## How the share of Ni replaced by Pd is chosen to give In2Ni4CuAg (Pm) a wanted mean nearest-neighbour distance

In this example, the share of Ni replaced by Pd is sought at which the mean nearest-neighbour distance of In2Ni4CuAg (Pm) reaches 2.69 Å, within 0.02 Å. The question is answered by calculations with SevenNet-0 in SevenNet 0.13.0. Calculations can be run only at the following settings: 0, 37.5, 62.5, 75 and 100 %.

The first run is made at 100 %, and a value of 2.78 Å is obtained.

A value that is too high was found at the first setting, which lies at the edge of the available range. All remaining candidates are on one side of it. 75 % is therefore chosen, and the result is 2.76 Å.

The last step went in the right direction but not far enough. The next run is therefore made further on, at 62.5 %, and gives 2.72 Å.

Since the last step was in the right direction but too short, the next run is made at 0 %, further along. It gives 2.57 Å.

The target is enclosed by the results at 0 % and 62.5 %. For this reason 37.5 %, between them, is tried next. It gives 2.64 Å.

Settings 37.5 % and 62.5 % are neighbours, and their results enclose the target, 2.69 Å. Neither of them is close enough, so the search ends without a match. The best result, 2.72 Å, is given by 62.5 %. By linear interpolation, the target would be reached at about 53 %.

The runs are collected in the following table in the order in which they were carried out.

```
share replaced (%),mean nearest-neighbour distance (Å)
100,2.78
75,2.76
62.5,2.72
0,2.57
37.5,2.64
```